Among 9 crystals with the rock-salt structure, we search for a Young's modulus of 468.05 GPa, with a tolerance of 10.00 GPa. The Young's modulus is calculated for one candidate after another, with AM05 in VASP.

Earlier calculations give the formation energy for each candidate. They are listed in the table below.

| candidate | formation energy (eV/atom) |
|---|---|
| ZrC | −0.8965 |
| HfC | −0.9997 |
| TiAs | −0.8659 |
| YAs | −1.5526 |
| MgS | −1.3840 |
| TiC | −0.8807 |
| TaC | −0.6531 |
| NaBr | −1.5862 |
| TiP | −1.1597 |

For crystals with the rock-salt structure, earlier results show that the formation energy and the Young's modulus mostly rise together. So a higher formation energy points to a higher Young's modulus. I chose candidates with this in mind. The first candidate is YAs. Its Young's modulus comes out as 130.83 GPa. The value is too low, so the next crystal needs a higher formation energy. We try HfC (−0.9997 eV/atom) and get 466.12 GPa. This result is within the tolerance, so the search is over. This is the crystal we wanted.